It is to be determined which of 13 crystals that contain carbon reaches a shear modulus of 49.0 GPa, with a tolerance of 7.0 GPa. The calculations are run one candidate at a time in the unnamed code, with PBEsol.

From earlier calculations, the following values of formation energy are available for the candidates:

```
candidate	structure	formation energy (eV/atom)
Zr2TaSiC4	P3m1	-0.0308
V4C3O	Cmmm	-0.9001
Mg2Sc6C	Fm-3m	-0.2023
Mo6C5	C2/m	-0.0388
V2SnC	P6_3/mmc	-0.4388
CrMo3C2N2	P-6m2	-0.3739
Nb6SiC2O3	C2	-0.9711
TiV2CN2	P-6m2	-1.0269
HfWCN	P3m1	-0.7011
WMoC	I4_1md	-0.0970
Ta4SiC3	P6_3/mmc	-0.6434
GeSn4C3	P-43m	0.7884
MgZn3C4N8	R-3m	-0.1878
```

For crystals that contain carbon, earlier results indicate that the shear modulus is mostly lower when the formation energy is higher. This trend was applied when selecting candidates.

A first calculation for CrMo3C2N2 yields 251.5 GPa. With the result above the target, GeSn4C3 is calculated next, as its formation energy of 0.7884 eV/atom is higher. This yields 55.5 GPa. This crystal matches the target of 49.0 GPa within the tolerance and is taken as the result of the search.